Target: an effective hole mass of 0.280 mₑ, within 0.030 mₑ. Candidates: 11 crystals that contain nitrogen. Method: LDA in CP2K 2026.2, one candidate per run.

Each candidate has a band gap from earlier calculations. These are listed below.

```
candidate  structure  band gap (eV)
MgGeN2           R3m            0.4
Sc2AlInN4       Cmmm            0.8
Mg2SiGeN4         Pc            3.6
In2BN3          P3m1            0.5
YGaN2         Pmc2_1            1.3
Ga2NCl        Pmn2_1            1.7
Al2B4P3N3       Amm2            0.4
InAlN2        Pca2_1            1.7
Mg2SiSnN4       Ama2            1.1
YSc2In2N5        R3m            1.1
AlGa2P2N       I-4m2            0.6
```

For crystals that contain nitrogen, earlier results link a larger band gap to a larger effective hole mass in most cases. Candidates are chosen with this in mind. The search starts with InAlN2, which gives 0.618 mₑ. The value is too high. The candidate Sc2AlInN4 has a smaller band gap, 0.8 eV, and its result is 0.297 mₑ. This matches 0.280 mₑ within the tolerance. The search ends here.